We searched 8 crystals of space group P6_3/mmc for one with a density of 3.1 g/cm³ (within 0.3 g/cm³). Candidates were calculated one after another with PBEsol in GPAW 26.7.0.

Each candidate's mean atomic mass was available before the search:

| candidate | mean atomic mass (u) |
|---|---|
| AgSiB | 49 |
| Ba3NaN | 90 |
| AgSnB | 79 |
| Na2MgSn | 47 |
| RbBiTe2 | 137 |
| Ag | 108 |
| AgGeB | 64 |
| ZrRe2 | 155 |

We used a trend from earlier results for crystals of space group P6_3/mmc: those with a higher mean atomic mass mostly have a higher density.

For AgSiB, the first candidate, the result was 5.9 g/cm³. This was too high, so a crystal with a lower mean atomic mass came next: Na2MgSn, whose mean atomic mass is 47 u. It gave 2.9 g/cm³. That matched the target of 3.1 g/cm³, and no further crystals were checked.